We're looking through 12 films that contain antimony for an electron affinity of 4.3 eV, with a tolerance of 0.1 eV. The electron affinity of each candidate is calculated with r2SCAN in VASP as we go. One thing to keep in mind is that the structures were relaxed beforehand with a different method, PBEsol. So we start from what earlier calculations give for the band gap of each candidate:

| candidate | crystal structure | film | band gap (eV) |
|---|---|---|---|
| GaAlSb2(11-20) | P3m1 | 8.7 Å | 1.174 |
| AlIn2Sb2As(010) | Imm2 | 6.6 Å | 0.432 |
| InBSbN(11-20) | P3m1 | 3.6 Å | 1.003 |
| GaIn4Sb3As2(11-20) | R3m | 4.4 Å | 1.449 |
| Al4SbAs2P(11-20) | R3m | 6.1 Å | 0.248 |
| Ga3In3SbAs5(100) | – | 12 Å, Sb at the surface | 1.326 |
| Ga4InSbAs4(11-20) | R3m | 8.3 Å | 1.137 |
| In3SbAsP(100) | Imm2 | 10.9 Å | 0.825 |
| GaInSbP(11-20) | P3m1 | 6.3 Å | 0.431 |
| GaBSb2(11-20) | R3m | 4.0 Å | 1.112 |
| SrZn2Sb2(11-20) | P-3m1 | 9.0 Å | 0.967 |
| InSb(10-10) | wurtzite | 8.0 Å | 0.925 |

So for films that contain antimony, earlier results say the band gap and the electron affinity mostly move in opposite directions. A larger band gap tends to mean a smaller electron affinity, and we pick on that basis.

First up is Al4SbAs2P(11-20), at 5.1 eV.

That is too high, so a crystal with a larger band gap comes next: In3SbAsP(100), with a band gap of 0.825 eV. It gives 4.0 eV.

The result lies below the target. The next candidate therefore has a smaller band gap, namely AlIn2Sb2As(010) at 0.432 eV, and gives 4.5 eV.

So this is where the search ends up after three runs. From the results so far and the rule we used to steer it, the crystal we want should have a band gap between 0.432 eV and 0.825 eV, with 4.3 eV as the goal. None of the candidates we haven't tried yet falls inside that range. The closest result was for AlIn2Sb2As(010), at 4.5 eV.